The goal is a strain normal to the plane of 3.539 % for SrRuO3 (Pnma), within 0.300 %. We look for the biaxial strain in the (100) plane that gives it. The runs use r2SCAN in VASP 6.6.1. Nothing between the listed points is computed. The available settings are -2.4, -1.2, +1.2 and +2.4 %.

We start at +1.2 %. The result is -1.306 %. Right now we are too low. From physics, a crystal that is stretched in a plane usually gets thinner across it. So the next run should use -1.2 %. That run gives 1.557 %. The last two runs define a straight line. That line reaches the target around -2.9 %. So we go to -2.4 %, which gives 3.360 %. This meets the target 3.539 % within the tolerance. No more runs are needed.